Task: among 12 crystals that contain magnesium, find one with a mean nearest-neighbour distance of 2.5244 Å (tolerance 0.0300 Å). Method: CHGNet 0.3.0, in the chgnet package, one candidate per run. Already available for all candidates is the mean atomic mass:

| candidate | mean atomic mass (u) |
|---|---|
| MgMnSO (Cm) | 31.83 |
| Mg2CrSO8 (Amm2) | 21.72 |
| MgCdTeS (R3m) | 74.09 |
| MgPd3 (Cu3Au type) | 85.89 |
| Sr2MgWO6 (I4/m) | 47.94 |
| Mg2Co3HgO6 (P3m1) | 43.50 |
| Mg2ScSe3F (P-6m2) | 49.93 |
| MgAg3 (Cu3Au type) | 86.98 |
| Mg2ZnCd4HgTe8 (Imm2) | 111.56 |
| MgAl (Pmma) | 25.64 |
| Mg2Zn5CdSe8 (R3m) | 69.98 |
| Mg6Te2SeS3 (P31m) | 48.02 |

In earlier results for crystals that contain magnesium, the mean nearest-neighbour distance is mostly larger where the mean atomic mass is higher. This is used to select among the candidates.

For Mg2ZnCd4HgTe8, the first candidate, the mean nearest-neighbour distance is 2.7931 Å. Too high, so a crystal with a lower mean atomic mass is next: MgAg3, with mean atomic mass 86.98 u. It gives 2.9490 Å. Against the rule of thumb, MgAg3 moved the result away from the target. Mean atomic mass alone does not decide, and the search goes on. Since the last result is too high, the next candidate has a lower mean atomic mass: Mg2ScSe3F, at 49.93 u, giving 2.5814 Å. The linear estimate for the mean atomic mass is about 44.19 u, and of the remaining candidates Mg2Co3HgO6 comes nearest, with 43.50 u. It gives 2.1138 Å. A straight line through the last two results puts the target at a mean atomic mass of about 49.15 u. Nearest among those left: Mg6Te2SeS3 (48.02 u), which gives 2.5315 Å. This crystal is the one sought, and the search ends.